Screening crystals that contain gallium for a target band gap

Aim: among 14 crystals that contain gallium, find one with a band gap of 0.844 eV, within 0.100 eV. Candidates are calculated one by one with PBE in VASP.

Each candidate's mean nearest-neighbour distance, taken from earlier calculations:

\begin{tabular}{lrr}
\hline
candidate & structure & mean nearest-neighbour distance (Å) \\
\hline
InGaZnO4 & Imma & 2.051 \\
GaInSbP & I-4m2 & 2.566 \\
ScAl3Ga4S12 & R3 & 2.404 \\
Zr3Ta3Ga4 & Amm2 & 2.645 \\
AlGa2P2N & P3m1 & 2.171 \\
Y2GaBN4 & Pm & 1.820 \\
AlGaIn2P4 & Fmm2 & 2.431 \\
AlGa3In4Sb4As4 & R3m & 2.588 \\
GaInP2 & Pmc2\_1 & 2.433 \\
Al2GaBP4 & P3m1 & 2.230 \\
GaInBiAs & P3m1 & 2.692 \\
Ga2InP3 & Cm & 2.413 \\
Al5GaN6 & R3 & 1.906 \\
Al2GaN3 & Cmc2\_1 & 1.911 \\
\hline
\end{tabular}

The choice is guided by earlier results for crystals that contain gallium: a larger mean nearest-neighbour distance has mostly come with a smaller band gap. First up is AlGa3In4Sb4As4, at 0.000 eV. To go up, the next choice is ScAl3Ga4S12, whose mean nearest-neighbour distance of 2.404 Å is smaller. It gives 1.268 eV. From the last two results, a straight line points to a mean nearest-neighbour distance near 2.466 Å. GaInP2 is nearest among those left, with 2.433 Å, and gives 0.824 eV. That matches the target of 0.844 eV, so this is the crystal sought, found after three runs.